Searching crystals of space group I-4m2 for a given elastic constant C11

We search 10 crystals of space group I-4m2 for an elastic constant C11 of 378 GPa, allowing 2 GPa. The candidates are calculated one after another with SevenNet-l3i5+D3(BJ), using SevenNet 0.13.0. The formation energy of the candidates, from earlier calculations, is as follows.

| candidate | formation energy (eV/atom) |
|---|---|
| SiGeSn2O8 | -1.8767 |
| Zr2SiGeO8 | -2.8539 |
| Hf2SiGeO8 | -2.9591 |
| Hf2SiSnO8 | -2.8176 |
| ScTaO4 | -3.2003 |
| ZrHfGe2O8 | -2.6112 |
| Mg2CdHg2S5 | -0.8104 |
| ZrHfSiGeO8 | -2.9044 |
| NbInSiGeO8 | -2.1430 |
| HfSi2SnO8 | -2.7103 |

For crystals of space group I-4m2, earlier results show that formation energy and elastic constant C11 mostly move in opposite directions: a higher formation energy usually means a lower elastic constant C11. The choice follows from this.

Our first choice is Zr2SiGeO8, and its elastic constant C11 is 366 GPa.

The result is below the target. We therefore turn to a crystal with a lower formation energy, namely Hf2SiGeO8 (-2.9591 eV/atom), and obtain 399 GPa.

The value exceeds the target, which points to a crystal with a higher formation energy. ZrHfSiGeO8 has -2.9044 eV/atom, and its calculation gives 378 GPa.

No further crystals need to be checked, since this one is within the tolerance of the target.